**Selecting one of the crystals that contain iron by its density**

Which of 14 crystals that contain iron has a density of 8.97 g/cm³, within 0.30 g/cm³? The density is calculated for one candidate at a time with AM05 in VASP. Known values of mean atomic mass for all candidates:

| candidate | structure | mean atomic mass (u) |
|---|---|---|
| LiTl2FeF6 | P-3m1 | 59 |
| Fe2CoPb | F-43m | 94 |
| K2FeAgH6 | P4/mmm | 25 |
| K2FeAuH6 | P4/mmm | 34 |
| MnFe2NiPt2 | P4/mmm | 103 |
| FeCo2Sn3 | Cmmm | 88 |
| V6FeGe | Pm-3 | 54 |
| SrTiFe2O6 | R32 | 34 |
| Na2LiFeF6 | P-3m1 | 22 |
| FeSi | P2_13 | 42 |
| MnFeAgGe | F-43m | 73 |
| FeNiSb | half-Heusler | 79 |
| FeIr2Sn3 | Cmmm | 133 |
| FeRu | R-3m | 78 |

In earlier results on crystals that contain iron, the density was mostly higher for those with a higher mean atomic mass. This trend guides the choice. The first calculation, for Na2LiFeF6, gives a density of 2.84 g/cm³. The value is too low. Moving to a higher mean atomic mass, we take FeCo2Sn3, whose mean atomic mass is 88 u, and obtain 8.88 g/cm³. With this result, the crystal fits the target of 8.97 g/cm³, and no further candidates are needed. The search took two runs.